## LiI (rock salt): setting the lattice parameter a by means of pressure

The aim is to find the pressure at which the lattice parameter a of LiI (rock salt) reaches 5.86 Å, within 0.01 Å. This is determined by calculations with PBE in ABINIT 10.8.3. Calculations are available only at the following settings: 0, 1, 2, 3 and 4 GPa.

A first calculation is carried out at 0 GPa. It gives 6.02 Å.

The present value is too high. As pressure usually shortens the lattice parameters, the appropriate next setting is 2 GPa. The calculation at this setting gives 5.86 Å. The deviation from 5.86 Å is within the tolerance. The search is therefore complete after two runs.